Calculations with PBEsol in VASP 6.6.1 were used to find the strain along [1-100] under uniaxial stress at which GaInCu2O4 (P-3m1) has a density of 6.410 g/cm³, within 0.007 g/cm³. Calculations are restricted to the settings -2.4, -1.2, 0, +1.2 and +2.4 %, and no others can be run.

The first run, at 0 %, gave 6.338 g/cm³.
Because the result so far was too low and stretching a crystal usually lowers its density, -1.2 % was chosen next. It gave 6.373 g/cm³.
A linear estimate from the last two runs puts the target at about -2.5 %, so the nearest setting available, -2.4 %, was used next. It gave 6.408 g/cm³.
With this result the target of 6.410 g/cm³ is reached within the tolerance, and the search was ended after three runs.